At which biaxial strain in the (0001) plane does the density of states near the Fermi level of HfW3C2 (P6_3/mmc) come to 0.721 states/eV per atom? The tolerance is 0.004 states/eV per atom. To answer this, I ran PBEsol calculations in VASP 6.6.1. We were limited to runs at -2, -1, 0, +1 and +2 %.

The first calculation is at +1 %. The result is 0.746 states/eV per atom. The first result is too high. It is not yet clear which way to go. To find out, a run at +2 % follows. It gives 0.767 states/eV per atom.

A straight line through the last two runs reaches the target at about -0.2 %. The nearest available setting is 0 %. It gives 0.719 states/eV per atom. This value is close enough to 0.721 states/eV per atom. No further runs are needed.

The runs described so far are listed below. The first run is at the top.

| strain (%) | DOS within 0.4 eV of the Fermi level (states/eV per atom) |
|---|---|
| 1 | 0.746 |
| 2 | 0.767 |
| 0 | 0.719 |